For MgO (rock salt), the electron affinity should be 2.41 eV, within 0.01 eV. Which thickness of a film with (110) faces gives this? HSE06@PBE calculations in GPAW are used to find out. Before these calculations, the structures were relaxed with PBE. The available settings are 6, 7.5, 9 and 10.5 Å, and no others.

The first run is at 7.5 Å. It gives 2.51 eV. This is above the target. With only one run, the direction is unclear. So we also run at 9 Å. The result is 2.41 eV. This is within the tolerance of the target value. We stop here after two runs.